Calculations with r2SCAN in VASP determine the strain along [0001] under uniaxial stress that brings the mean nearest-neighbour distance of AlAgS2 (P3m1) to 2.4125 Å within 0.0005 Å. Runs are possible only at -0.75, 0, +0.75 and +1.5 %.

At 0 %: 2.4087 Å.

It is known that stretching a crystal usually moves its atoms apart. With the value too low, this favours +0.75 %, which gives 2.4122 Å.

That matches 2.4125 Å within tolerance, and the search stops here, after two runs.